### Target effective hole mass within crystals of space group I-4m2 that contain arsenic

Which of these 12 crystals of space group I-4m2 that contain arsenic has an effective hole mass of 0.11 mₑ, give or take 0.01 mₑ? We work through them one by one with PBEsol runs in VASP. Below is the band gap per candidate, as found in earlier calculations.

| candidate | band gap (eV) |
|---|---|
| Al3AsP2 | 1.35 |
| B3AsP2 | 0.96 |
| AlGa2As2P | 1.27 |
| Ga3AsP2 | 1.28 |
| Al2GaSb2As | 0.36 |
| Al5As3P2 | 1.30 |
| Al8Sb4AsP3 | 0.54 |
| Al3Ga4As6P | 1.01 |
| AlIn2As2P | 0.60 |
| Al5As4P | 1.32 |
| Al2BAsP2 | 0.56 |
| Al2In3As5 | 0.34 |

Among crystals of space group I-4m2 that contain arsenic, a larger band gap mostly goes with a larger effective hole mass in earlier results. We use that to guide the choice. First candidate: Al2In3As5, with an effective hole mass of 0.07 mₑ. That falls short. Trying a larger band gap with Al8Sb4AsP3 (0.54 eV) gives 0.22 mₑ. A straight line through the last two results puts the target at a band gap of about 0.39 eV. Of those left, Al2GaSb2As (0.36 eV) is closest, and it gives 0.11 mₑ. So this crystal is the one the search was after. Done after three runs.